This memo tracks a search through 8 sheets that contain sulfur for an electron affinity of 3.96 eV, within 0.05 eV. Each candidate is run separately with PBE in VASP. Structural relaxation was done separately and earlier, with PBE+D3(BJ).

The band gap for each candidate is already known from earlier calculations:

```
candidate	form	band gap (eV)
ZrSeS	4 layers	0.1
MoS2	3 layers	1.0
In2SeS	2 layers	1.3
NbS2Cl2	2 layers	1.5
Sn3Se2S4	2 layers	0.9
Ga3Se2S	2 layers	1.6
ZrS2	single layer	1.1
Al2Cu2Bi2S3Cl8	2 layers	1.3
```

Earlier work on sheets that contain sulfur gives a useful rule of thumb: larger band gap, mostly smaller electron affinity. That is what steers the next pick. First up is Al2Cu2Bi2S3Cl8, with an electron affinity of 4.91 eV. Above target, so on to Ga3Se2S, where the band gap is larger (1.6 eV). It gives 3.96 eV. That matches the target of 3.96 eV, and the search ends with this crystal.